# Search among crystals that contain lead for a given Fermi velocity

The task is to find, among 10 crystals that contain lead, one with a Fermi velocity of 5.91 ×10⁵ m/s to within 0.20 ×10⁵ m/s. Candidates are calculated one by one with LAK in VASP 6.6.1. The geometries were taken from an earlier relaxation with PBEsol. The known mean atomic masses of the candidates are as follows.

```
candidate,structure,mean atomic mass (u)
ZnPbBi2,P4/mmm,173
SiPbAs2,P3m1,96
HgPbBi2,P4/mmm,206
SiPbBi2,P3m1,163
BaPtPb,P-6m2,180
MgZnAgPb,F-43m,101
VPbN2,R-3m,72
NiPbS2,P-3m1,83
FePbO2,P4/mmm,74
YZnPb,half-Heusler,120
```

Among crystals that contain lead, a higher mean atomic mass has mostly gone with a higher Fermi velocity in earlier results, and the choice is guided by this. The first calculation, for SiPbBi2, yields 7.34 ×10⁵ m/s. The value lies above the target, so YZnPb, whose mean atomic mass of 120 u is lower, is calculated next, giving 5.94 ×10⁵ m/s. As the value meets the target of 5.91 ×10⁵ m/s within the tolerance, the search ends with this crystal.